Using UPET and PET-OMat-S, we search for the shear strain between [11-20] and [1-100] at which ZrTi3Re8 (P3m1) reaches a mean nearest-neighbour distance of 2.68 Å within 0.01 Å. Calculations are available only at the following settings: 0, +2.25, +4.5 and +6.75 %.

A first calculation at 0 % returns 2.71 Å. Here the first result is too high, and it came from an extreme setting. That leaves settings on one side only. Taking +4.5 % next, we obtain 2.68 Å. Since this result is within the tolerance of the target, no further run is needed.